The aim of this series is to determine at which strain along [010] under uniaxial stress the volume per atom of Al2Ga4As3P3 (P1) reaches 21.024 Å³, within 0.020 Å³. Calculations with PET-MAD-S 1.6+D3(BJ) in UPET are used to answer this. Calculations can be carried out only at the following settings: -3, -2, -1 and 0 %.

The initial run was made at 0 % and produced 21.246 Å³. It is established that stretching a crystal usually gives it more volume. Given that the value so far is too high, the next setting to examine is -2 %, and its result is 21.027 Å³. This lies within the tolerance of the target, and the search is concluded after two runs.